# Worked exercise: screening crystals of space group Pmc2_1 for a given minimum direct gap

Using PBE in Quantum ESPRESSO, we calculated the minimum direct gap of one candidate at a time, looking among 13 crystals of space group Pmc2_1 for a value of 1.41 eV within 0.10 eV.

Each candidate's mean nearest-neighbour distance had been calculated earlier. The values were as follows.

| candidate | mean nearest-neighbour distance (Å) |
|---|---|
| CaF2 | 2.280 |
| TaNbCu2S6 | 2.292 |
| PbSnS2 | 2.681 |
| MgZnO2 | 1.987 |
| GaAlN2 | 1.919 |
| Cu2ICl | 2.428 |
| YGaN2 | 2.043 |
| TaVO5 | 1.790 |
| GaInAsP | 2.459 |
| TaNbO5 | 1.865 |
| InAlN2 | 1.973 |
| TaNbAu2S6 | 2.390 |
| TaGaO4 | 1.953 |

Earlier data on crystals of space group Pmc2_1 showed a larger mean nearest-neighbour distance mostly paired with a smaller minimum direct gap. The next candidate was chosen with this in mind.

1. For the first candidate, TaNbO5, the calculation gave 2.73 eV.
2. The last value exceeded the target, so YGaN2, with its larger mean nearest-neighbour distance of 2.043 Å, was calculated next, giving 1.37 eV.

The result was within the tolerance of the target, which identified this crystal as the one sought.